The question was at which isotropic strain the volume per atom of TiC (rock salt) would reach 9.2 Å³, within 0.1 Å³. Calculations with r2SCAN in the unnamed code were used to answer it. Only the settings -3, -2.5, -2, -1.5, -1, -0.5 and 0 % were open to calculation.

At 0 %, the first calculation yielded 10.1 Å³.

So far the result had been too high. It is known that a stretched lattice has more volume per atom. The search therefore moved to -1.5 %, and this gave 9.7 Å³.

A straight line through the last two runs reached the target at about -3.37 %. The nearest available setting was -3 %, which gave 9.2 Å³.

This lay within the tolerance of the target, and the search ended there after three runs.